**Volume per atom of MoSn2 (P6_222) as a function of biaxial strain in the (0001) plane**

The aim is the biaxial strain in the (0001) plane at which MoSn2 (P6_222) has a volume per atom of 20.32 Å³, within 0.04 Å³. Runs with PBE in VASP 6.6.1 are used to find it. The available settings are limited to -1.6, -0.8, 0, +0.8 and +1.6 %.

The run at 0 % comes first and gives 19.90 Å³. So far the value was too low. The next setting, +0.8 %, lies on the side indicated by the fact that stretching a crystal usually gives it more volume. Its result was 20.11 Å³.

A straight line through the last two runs reaches the target at about +1.60 %. The nearest available setting, +1.6 %, gives 20.33 Å³. The value is close enough to the target, so no further run is needed. The search took three runs.